The biaxial strain in the (0001) plane is varied until the density of MgZnO2 (R-3m) comes to 5.073 g/cm³, within 0.010 g/cm³. The runs use PBE in VASP. A run can be set up at 0, +0.75, +1.5 and +2.25 %, but not at any other setting.

The first setting is +0.75 %, and it gives 5.051 g/cm³.

So far the result is too low. It is known that stretching a crystal usually lowers its density. This points to 0 % as the next setting, which gives 5.105 g/cm³.

The target of 5.073 g/cm³ lies between the results for 0 % and +0.75 %, which are neighbouring settings. Neither result is within the tolerance. The closer one is +0.75 %, with 5.051 g/cm³. A straight line between the two results reaches the target at about +0.44 %.